**Reaching a set band gap in KCSN (Pbcm) by changing the thickness of a film with (010) faces**

Target: a band gap of 4.875 eV for KCSN (Pbcm), with a tolerance of 0.010 eV. We vary the thickness of a film with (010) faces and calculate each case with r2SCAN in the unnamed code. The available runs are at 6.6, 9.9, 13.1 and 16.4 Å only.

The first calculation is at 9.9 Å, and it gives 4.727 eV. That is too low. One run does not tell us which way to go, so we try 16.4 Å next and get 4.616 eV. That step went the wrong way, so we try 6.6 Å, on the other side. It gives 4.874 eV. This is close enough to 4.875 eV, within the tolerance. The search ends after three runs.

The following table puts the runs described above side by side, in the sequence they were made.

```
thickness (Å)  band gap (eV)
9.9                    4.727
16.4                   4.616
6.6                    4.874
```